At what share of S replaced by Se does the band gap of MoS2 (single layer) come to 2.11 eV, within a tolerance of 0.01 eV? This is settled by calculations at the GLLB-SC level in GPAW. Structural relaxation had been carried out in advance with PBE. Calculations are, however, available only at 0, 16.7, 50, 83.3 and 100 %, so the answer must be drawn from these settings alone.

We begin at 16.7 %, which gives 2.23 eV.

The result lies above the target, but one run cannot indicate the direction to move. A second run at 0 % gives 2.28 eV.

Drawing a straight line through the two most recent results, one expects the target at roughly 57 %. At 50 %, the nearest available setting, the value is 2.10 eV.

With 2.10 eV at 50 %, the target of 2.11 eV is met, after three runs.